Finding a crystal with a set transverse speed of sound among crystals of space group P-3m1

This section searches 10 crystals of space group P-3m1 for a transverse speed of sound of 2.338 km/s, within 0.080 km/s. Each candidate is calculated in turn with MACE-MPA-0 in MACE 0.3.16. The following table gives the mean atomic mass of each candidate, known beforehand.

| candidate | mean atomic mass (u) |
|---|---|
| PdPtTe2 | 139 |
| MgBe2As2 | 38 |
| Sn3Te2S | 107 |
| Y2PTe2O | 80 |
| MnFe5 | 56 |
| PtSn3Te8 | 131 |
| CaMg2Ni3H9 | 18 |
| Ba2SrZr3O9 | 52 |
| Al3NiCu2 | 44 |
| ScCrAu2O4 | 69 |

The choice of candidates is guided by earlier results. For crystals of space group P-3m1, those with a higher mean atomic mass mostly have a lower transverse speed of sound.

A first calculation for PdPtTe2 yields a transverse speed of sound of 1.327 km/s.

Too low a value calls for a lower mean atomic mass. The next candidate is Y2PTe2O, at 80 u. The result is 2.321 km/s.

The result matches the target of 2.338 km/s within the tolerance. The search ends with this crystal.